Share of Al replaced by B needed for a given density of InAlN2 (P3m1)

Which share of Al replaced by B gives InAlN2 (P3m1) a density of 5.80 g/cm³, within 0.04 g/cm³? Runs with PET-OMAD-S in UPET are used to find it. Runs are available only at 0, 33.3, 66.7 and 100 %.

The first setting is 33.3 %. It gives 5.70 g/cm³. This is too low. One run does not show which way to go, so a second run is made at 100 %. It gives 6.10 g/cm³. The runs at 33.3 % and 100 % lie on either side of the target. The next setting, 66.7 %, lies between them. The result is 5.92 g/cm³. No available setting reaches 5.80 g/cm³ within the tolerance. The bracketing neighbours are 33.3 % and 66.7 %. The closest result is 5.70 g/cm³, from 33.3 %. A straight line through both results crosses the target at roughly 48 %.